# Search over biaxial strain in the (001) plane for a target mean nearest-neighbour distance in W2MoO9 (Cmmm)

Task for W2MoO9 (Cmmm): tune the biaxial strain in the (001) plane until the mean nearest-neighbour distance hits 1.9150 Å, within 0.0008 Å. All runs use PBE in VASP 6.6.1. The only settings we can calculate are -1, -0.5, 0, +0.5 and +1 %.

First run at +0.5 %: 1.9181 Å. So far the value is too high, and stretching a crystal usually moves its atoms apart. This points to -0.5 % as the next setting. It gives 1.9101 Å. We fit a straight line to the last two runs, which hits the target near +0.11 %. The run at 0 %, closest to that, gives 1.9146 Å. This meets the target of 1.9150 Å, so no further runs are needed.